Looking through films that contain aluminium for the right surface energy

My goal was to find, among 15 films that contain aluminium, one whose surface energy comes to 0.92 J/m² within 0.04 J/m². I ran PET-MAD-S 1.6+D3(BJ) calculations in UPET 0.3.1 for one candidate at a time. I already had the mean nearest-neighbour distance of every candidate from previous calculations, listed below.

```
candidate         crystal structure    film  mean nearest-neighbour distance (Å)
AlGaSbP(11-20)                  R3m   6.2 Å                                2.413
AlInAs2(11-20)                  R3m   8.4 Å                                2.477
AlInP2(11-20)                   R3m  16.2 Å                                2.389
Al4RuOs(100)                   C2/m   4.2 Å                                2.572
Al2GaP3(11-20)                 P3m1   7.8 Å                                2.325
AlP(10-10)                 wurtzite  16.7 Å                                2.331
Al2SiO5(001)                   Cmcm   9.1 Å                                1.715
AlGaO3(0001)                    R-3   8.8 Å                                1.846
GaAlP2(11-20)                  P3m1   3.8 Å                                2.286
Al2GaIn2Sb5(100)               Imm2   6.8 Å                                2.675
Al2GaAs2P(100)                 Imm2   8.0 Å                                2.368
Al2SbP(11-20)                   R3m   8.2 Å                                2.419
Al2InSb3(11-20)                P3m1   6.7 Å                                2.673
Al2Ga3InSb6(010)                 Cm  19.7 Å                                2.657
AlBN2(11-20)                    R3m   5.7 Å                                1.541
```

The choice was guided by earlier results on films that contain aluminium: those with a larger mean nearest-neighbour distance mostly have a lower surface energy.

I started with Al2SbP(11-20), whose surface energy came out at 0.77 J/m². That was too low. I tried Al2GaP3(11-20) next, with a mean nearest-neighbour distance of 2.325 Å, which is smaller, and found 1.12 J/m². A linear estimate from the two latest results gives a mean nearest-neighbour distance near 2.379 Å. I picked AlInP2(11-20), whose mean nearest-neighbour distance of 2.389 Å is closest, and found 0.94 J/m². So this one fits, and I did not need to look further.